# Band gap of BaSrHfTiO6 (Pmmm) as a function of biaxial strain in the (001) plane

Goal of this search: a band gap of 2.193 eV for BaSrHfTiO6 (Pmmm), with a tolerance of 0.005 eV. The setting varied is biaxial strain in the (001) plane. Calculations use rev-vdW-DF2 in CP2K 2026.2. The structures were relaxed beforehand with PBE, a different method. The choice of settings is fixed. Calculations can be done at -0.5, 0, +0.5 and +1 %, and at no other values.

The search begins at 0 %, with a result of 2.263 eV. Above target. To learn which way to move, a second run is made at +1 %. It gives 2.192 eV. Close enough. The target of 2.193 eV is reached, and the search ends after two runs. For exactly 2.193 eV, interpolation between runs gives about +0.986 %.